Here we search 10 crystals that contain copper for a transverse speed of sound of 1.474 km/s within 0.040 km/s. We run EAM calculations in LAMMPS, one candidate after the other.

Here are the candidates together with their known mean atomic mass.

```
candidate,mean atomic mass (u)
CoNi2Cu2 (R3m),61
CuAu3 (Cu3Au type),164
Ni3CuAg2 (P3m1),76
CoNiCu2 (I-4m2),61
CoNi3Cu4 (R3m),61
Cu2AgPt (P2/m),108
Cu3AgPt2 (P3m1),115
Ni5Cu3 (R-3m),61
CuAg (P3m1),86
CoCu2Ag (C2/m),73
```

Earlier results for crystals that contain copper suggest a trend: a higher mean atomic mass usually comes with a lower transverse speed of sound. The choice of candidates follows this trend.

1. The first candidate is CuAg, and its transverse speed of sound comes out as 2.174 km/s.
2. Since we are above the target, we move to a higher mean atomic mass. The candidate is Cu3AgPt2 (115 u), and it gives 1.792 km/s.
3. The result is above the target, so the next candidate should have a higher mean atomic mass. We take CuAu3, whose mean atomic mass is 164 u, and get 1.478 km/s.

The calculation for CuAu3 gives 1.478 km/s, which meets the target. In all, the search took three runs.